This entry records a search for the strain along [110] under uniaxial stress that brings the volume per atom of Ge3Sn (P-4m2) to 26.151 Å³, with a tolerance of 0.020 Å³. Each run uses GFN1-xTB in tblite. Runs can be carried out at -2.4, -1.2, 0, +1.2 and +2.4 %, and nowhere in between.

Starting at 0 %, the result is 26.067 Å³. At this stage the result is too low. It is known that stretching a crystal usually gives it more volume, so the search moved to +1.2 %, which gave 26.158 Å³. That is close enough to the target of 26.151 Å³, and the search stops after two runs. By interpolation, a value of exactly 26.151 Å³ corresponds to about +1.11 %.